At what thickness of a hydrogen-capped film with (110) faces is the minimum direct gap of SiC (zinc blende) equal to 3.1 eV, within 0.1 eV? optB88-vdW calculations in SIESTA give the answer. The structures used here are PBE relaxations. Runs are possible only at the following settings: 4.6, 6.2, 7.7 and 9.3 Å.

First run: 6.2 Å, result 2.6 eV. Too low. One point gives no direction, so the next run is at 9.3 Å, with 2.2 eV.

The last step moved away from the target, so the search turns to 4.6 Å on the other side. It gives 3.1 eV. That result is close enough to 3.1 eV. The search stops after three runs.